Which of 9 crystals that contain tin has a minimum direct gap of 2.73 eV, within 0.10 eV? To answer this, we calculate the minimum direct gap of one candidate after another with PBE in GPAW 26.7.0. We begin from the values of mean nearest-neighbour distance found in earlier calculations, which are given for each candidate in the table.

```
candidate	mean nearest-neighbour distance (Å)
Cu2SnO3 (Cc)	1.9564
Sn2PbTe2Se (P3m1)	3.1272
Hf3SnO8 (P4/mmm)	2.2094
GeSnTeSe (P1)	2.7545
Cs2SnBr6 (Fm-3m)	2.9496
Si2GeSnO8 (C2)	1.6834
Si3SnC4 (Amm2)	1.9280
HfTiSn2O6 (Pmm2)	2.0140
Si3Ge2Sn (Imm2)	2.4621
```

Since earlier results for crystals that contain tin show that a larger mean nearest-neighbour distance mostly accompanies a smaller minimum direct gap, we let the mean nearest-neighbour distance guide the choice.

We begin with Si3Ge2Sn, for which the calculation gives 0.20 eV. Too low a value calls for a smaller mean nearest-neighbour distance. The next candidate is Si2GeSnO8, at 1.6834 Å, and it yields 3.34 eV. From a linear estimate based on the last two results, the target should lie at a mean nearest-neighbour distance of about 1.8347 Å. The nearest candidate left is Si3SnC4 (1.9280 Å), which gives 1.31 eV. With these results in hand, the search ends without a match. Taken together with the rule that guided the search, the evidence places the wanted crystal's mean nearest-neighbour distance between 1.6834 Å and 1.9280 Å, yet none of the untried candidates falls in that interval. The closest value found was that of Si2GeSnO8, at 3.34 eV.